For GaInSbAs (Pmm2), I'm looking for the biaxial strain in the (010) plane that gives a density of 5.599 g/cm³ ± 0.010 g/cm³, using r2SCAN in GPAW 26.7.0. The runs are limited to the following settings: -1.5, -0.75, 0, +0.75 and +1.5 %.

Run 1 at 0 % comes out at 5.538 g/cm³. The value so far is too low. Since stretching a crystal usually lowers its density, the next run goes to -0.75 %, which gives 5.596 g/cm³. With 5.596 g/cm³ at -0.75 %, the target is met. The search took two runs in all.